Using UPET 0.3.1 with PET-OMat-S, bulk modulus is calculated candidate by candidate to find which of 13 crystals of four elements reaches 129.8 GPa within 5.0 GPa. For each candidate, the mean nearest-neighbour distance from earlier calculations is shown below.

| candidate | structure | mean nearest-neighbour distance (Å) |
|---|---|---|
| Co3NiRuSi10 | Cm | 2.3084 |
| Mg2ZnNiSn2 | R3m | 2.6438 |
| Zn2AuPtGe2 | R3m | 2.5928 |
| LuScFe4O8 | C2/m | 1.9928 |
| TiNbInC | P-6m2 | 2.3768 |
| Ti3Mn3InP | Amm2 | 2.5173 |
| YScAlN3 | Pmmm | 2.1938 |
| LiLu2ZnIn2 | P-6m2 | 2.9070 |
| Mg3TeSeS | Imm2 | 2.5858 |
| TiMoCN | R3m | 2.1281 |
| CoPtRuSi6 | Imm2 | 2.3493 |
| TiTaAlRu | P4mm | 2.7002 |
| Mn2Fe2Ni3Pd | P4mm | 2.5321 |

Guided by earlier results for crystals of four elements, in which a larger mean nearest-neighbour distance mostly accompanies a lower bulk modulus, the search picks candidates accordingly.

We begin with YScAlN3, obtaining 184.3 GPa. Next is TiNbInC, whose mean nearest-neighbour distance of 2.3768 Å is larger. Its result is 130.2 GPa. The result matches the target of 129.8 GPa, so this crystal is the one sought.